## Finding the strain along [0001] under uniaxial stress at which AlGa3P4 (P3m1) reaches a target transverse strain

We sought the strain along [0001] under uniaxial stress at which the transverse strain of AlGa3P4 (P3m1) reaches 0.43 %, within 0.04 %, using MACE-MPA-0 calculations in MACE 0.3.16. Runs can be carried out only at -2, -1, +1 and +2 %, with no intermediate settings.

The first run, at −1 %, gives 0.22 %.

So far the value is too low. It is known that a crystal that is stretched in one direction usually shrinks across it, and the search therefore continues with −2 %, for which we obtain 0.44 %.

The value is within the tolerance, which ends the search.